The aim is to set the biaxial strain in the (10-10) plane so that MgZnO2 (R3m) reaches a volume per atom of 12.499 Å³, to within 0.020 Å³. Calculations with PBE in SIESTA 5.4.2 are used for this. The available settings are -2, -1, 0, +1 and +2 %. No others can be run.

We start at 0 %. The result is 12.396 Å³. So far the value is too low. Since stretching a crystal usually gives it more volume, the search moves to +2 %. The result is 12.619 Å³.

On a straight line through the last two results, the target lies at about +0.9 %. At +1 %, the nearest available setting, we get 12.500 Å³. The target is met, so the search finishes.